The question is which biaxial strain in the (100) plane brings the density of states near the Fermi level of CrP (Pnma) to 0.86 states/eV per atom, within 0.01 states/eV per atom. It is answered with RPBE in SIESTA. Values are available at -4.5, -3, -1.5 and 0 %. Other settings have no entries.

At -3 %, the first run gives 0.82 states/eV per atom. This is too low. One run does not show which way to go, so a second run is made at -1.5 %. It gives 0.85 states/eV per atom. This is within the tolerance. The search ends here.